PBEsol calculations in VASP locate the pressure that gives Al2O3 (R-3c) a mean nearest-neighbour distance of 1.8420 Å, within 0.0010 Å. We can run calculations only at 0, 2, 4 and 8 GPa.

We start at 0 GPa and obtain 1.8617 Å.

The current result is too high, and pressure usually brings the atoms closer together. The search therefore tries 2 GPa next and obtains 1.8566 Å.

From the last two runs, a linear estimate gives about 7.7 GPa. The closest setting is 8 GPa, and it gives 1.8425 Å.

This meets the target: 8 GPa gives 1.8425 Å, after three runs.

The table below gives the full sequence of runs, in the order in which we made them.

| pressure (GPa) | mean nearest-neighbour distance (Å) |
|---|---|
| 0 | 1.8617 |
| 2 | 1.8566 |
| 8 | 1.8425 |